**Finding a target formation energy among crystals of space group P4/m that contain iodine**

Target: formation energy equal to -0.8989 eV/atom within 0.0070 eV/atom, among 8 crystals of space group P4/m that contain iodine. Method PBE, code GPAW, one candidate per run. Each candidate already has a calculated mean nearest-neighbour distance from earlier work. These are the values:

```
candidate,mean nearest-neighbour distance (Å)
Cs2GeSnI6,3.24
Rb2CdSnI6,3.21
Na2CuSbI6,3.03
KNa2SbI6,3.16
Cs2GePbI6,3.25
Cs2SnPbI6,3.35
Cs2CdSnI6,3.24
Na2LiSbI6,3.09
```

Previous results for crystals of space group P4/m that contain iodine say that a larger mean nearest-neighbour distance mostly means a lower formation energy, at least within this group. The search relies on that.

First candidate: Rb2CdSnI6, with a formation energy of -1.0455 eV/atom. Below target, so the next candidate has a smaller mean nearest-neighbour distance: Na2LiSbI6 at 3.09 Å. It gives -0.9004 eV/atom. This crystal meets the target within the tolerance. Total: two runs.